Which of 13 crystals that contain gallium has a band gap of 1.5 eV, to within 0.1 eV? To answer this, candidates are calculated one after another with r2SCAN, using the unnamed code.

Earlier calculations give the following values of the volume per atom for the candidates.

```json
[
  {"candidate": "GaAs", "structure": "rock salt", "volume per atom (Å³)": 18.9},
  {"candidate": "Ga3As", "structure": "P6_3/mmc", "volume per atom (Å³)": 18.6},
  {"candidate": "Ga2O3", "structure": "C2/m", "volume per atom (Å³)": 10.5},
  {"candidate": "GaGeTe", "structure": "R-3m", "volume per atom (Å³)": 28.7},
  {"candidate": "Ga3BAs4", "structure": "Cm", "volume per atom (Å³)": 20.3},
  {"candidate": "Ga3Se", "structure": "I4/mmm", "volume per atom (Å³)": 20.3},
  {"candidate": "GaN", "structure": "Fmm2", "volume per atom (Å³)": 14.0},
  {"candidate": "GaSb", "structure": "zinc blende", "volume per atom (Å³)": 28.8},
  {"candidate": "Ga4P3N", "structure": "I-42m", "volume per atom (Å³)": 17.6},
  {"candidate": "GaP", "structure": "Cmcm", "volume per atom (Å³)": 18.5},
  {"candidate": "Ga2S3", "structure": "P-3m1", "volume per atom (Å³)": 20.0},
  {"candidate": "GaCd2", "structure": "I4/mmm", "volume per atom (Å³)": 21.3},
  {"candidate": "GaN", "structure": "wurtzite", "volume per atom (Å³)": 11.4}
]
```

The choice among the candidates draws on earlier results for crystals that contain gallium, in which those with a larger volume per atom mostly have a smaller band gap.

The first candidate is GaN (wurtzite), whose band gap comes out as 2.4 eV. As the value is too high, the search moved to a larger volume per atom, taking Ga4P3N (17.6 Å³). The outcome was 1.2 eV. From a linear estimate through the last two points, a volume per atom of about 16.1 Å³ is expected to meet the target. GaN (Fmm2), with 14.0 Å³, lies closest, and it gave 1.4 eV. The calculation for GaN (Fmm2) gave 1.4 eV, which meets the target. This completes the search after three runs.